## Selecting from crystals that contain sulfur by target elastic constant C12

This brief searches 9 crystals that contain sulfur for an elastic constant C12 of 208.9 GPa within 5.0 GPa. Candidates are calculated one by one with SevenNet-l3i5 in SevenNet.

For each candidate, the volume per atom from earlier calculations is as follows.

```
candidate,structure,volume per atom (Å³)
SnPbTeS,R3m,29.6
Hg2SeS,P3m1,29.0
Mg2SeS,P3m1,25.0
Hf3NbS8,I-42m,20.3
Ge4SeS7,R3m,20.5
AlGaS3,R-3,18.1
ScVSi2S2,P4mm,16.2
RbLaHf2S6,P4/mmm,24.4
LaVSO2,P4/mmm,15.0
```

Earlier results for crystals that contain sulfur show that those with a larger volume per atom mostly have a lower elastic constant C12, which guides the choice.

Candidate one is Hg2SeS: 39.7 GPa. Below target. Next is LaVSO2, whose volume per atom is smaller, at 15.0 Å³. It returns 207.3 GPa. That matches the target of 208.9 GPa within the tolerance, so this is the crystal looked for, found after two runs.